## Searching among crystals that contain nickel for a given density of states near the Fermi level

Among 15 crystals that contain nickel, the aim was to find one with a density of states near the Fermi level of 0.518 states/eV per atom, within 0.020 states/eV per atom. Each candidate was calculated separately with AM05 in SIESTA. For each candidate, the mean nearest-neighbour distance was known from earlier calculations. The values were as follows.

```
candidate   structure  mean nearest-neighbour distance (Å)
TaAlNiRu         P4mm                                2.576
NiAs        NiAs type                                2.425
NiPtSiGe       P2_1/m                                2.364
CaCoNiP2        I-4m2                                2.383
NiCu3            Cmmm                                2.416
Ni2W3            Immm                                2.595
Ti3NiS6           R-3                                2.361
NiSi             Pnma                                2.273
NiRu2           P-3m1                                2.586
Al2NiRh       Heusler                                2.541
NiCu2Sn          Cmcm                                2.540
InNi3N          Pm-3m                                2.070
FeNi2          I4/mmm                                2.458
TiNb2NiCu6       P4mm                                2.496
Ta3NiSi4           Pm                                2.406
```

Earlier results for crystals that contain nickel showed that those with a larger mean nearest-neighbour distance mostly had a higher density of states near the Fermi level, and this was used to guide the choice of candidates.

The first candidate was Ta3NiSi4, with a calculated density of states near the Fermi level of 0.436 states/eV per atom.

This was too low, so a crystal with a larger mean nearest-neighbour distance was chosen next: FeNi2, whose mean nearest-neighbour distance was 2.458 Å. It gave 0.849 states/eV per atom.

A straight line through the last two results put the target at a mean nearest-neighbour distance of about 2.416 Å. Of the remaining candidates, NiCu3 came closest, with 2.416 Å, and it gave 0.505 states/eV per atom.

This matched the target of 0.518 states/eV per atom, and the search was stopped.